## Finding the right biaxial strain in the (10-10) plane for the density of GaInN2 (P3m1)

Our aim was to tune the biaxial strain in the (10-10) plane until the density of GaInN2 (P3m1) came within 0.006 g/cm³ of 6.524 g/cm³. All runs were done in UPET 0.3.1 with PET-MAD-S 1.6. Our choice was restricted to the settings we could actually run, which were 0, +0.5, +1 and +1.5 %.

The run at 0 % comes out at 6.565 g/cm³. So far the value is too high. We know that stretching a crystal usually lowers its density, so the next step was +1 %, which gave 6.484 g/cm³. Drawing a straight line through the last two results puts the target near +0.51 %, so we ran the closest available setting, +0.5 %, and got 6.524 g/cm³. This meets the target of 6.524 g/cm³ within the tolerance, which ends the search.

All of the runs described so far are summarised in the table below, in the order in which they were made.

```
strain (%)	density (g/cm³)
0	6.565
1	6.484
0.5	6.524
```